Among 14 films with (11-20) faces, I searched for one whose ionisation energy is 5.655 eV to within 0.100 eV. Each candidate was calculated separately with optB88-vdW in CP2K 2026.2. I start from the band gap of the candidates, which earlier calculations have already determined. The values are listed below.

\begin{tabular}{lrrr}
\hline
candidate & crystal structure & film & band gap (eV) \\
\hline
Li2ClF(11-20) & P3m1 & 10.7 Å & 5.438 \\
AlInSbN(11-20) & P3m1 & 3.9 Å & 1.379 \\
Y6Sc3Al3Se4O14(11-20) & – & 8 Å, Se at the surface & 2.352 \\
RbLaS2(11-20) & R-3m & 8.5 Å & 2.370 \\
InAlSb2(11-20) & P3m1 & 8.9 Å & 1.038 \\
CdTe(11-20) & wurtzite & 6.9 Å & 1.757 \\
Si2GeC(11-20) & P6\_3mc & 6.9 Å & 0.498 \\
Hf2CN4(11-20) & P-3m1 & 7.0 Å & 2.051 \\
SnPbSe2(11-20) & R-3m & 8.7 Å & 0.940 \\
Y6Sc3Al3S4O14(11-20) & – & 8 Å, S at the surface & 2.962 \\
Y2ScAlO6(11-20) & – & 8 Å, O at the surface & 3.647 \\
ZnSiN2(11-20) & P3m1 & 4.6 Å & 1.063 \\
ZnCdTeSe(11-20) & R3m & 4.3 Å & 2.069 \\
AlGaAsN(11-20) & P3m1 & 7.1 Å & 0.481 \\
\hline
\end{tabular}

Earlier results for films with (11-20) faces show that those with a larger band gap mostly have a higher ionisation energy. I use this to guide the choice. I started with Y6Sc3Al3Se4O14(11-20) and obtained 6.899 eV. To bring the value down, I picked Si2GeC(11-20), with a smaller band gap (0.498 eV), and got 4.486 eV. By a linear estimate from the last two results, the target corresponds to a band gap near 1.396 eV. The closest candidate left is AlInSbN(11-20), at 1.379 eV. It gave 5.180 eV. From a straight line through the last two results, the target lies at a band gap of about 1.982 eV. The run for Hf2CN4(11-20), the nearest remaining candidate at 2.051 eV, gave 5.254 eV. The result is below the target. Next came ZnCdTeSe(11-20), with a larger band gap of 2.069 eV, which gave 5.697 eV. That matches the target of 5.655 eV within the tolerance, so this is the crystal I was after.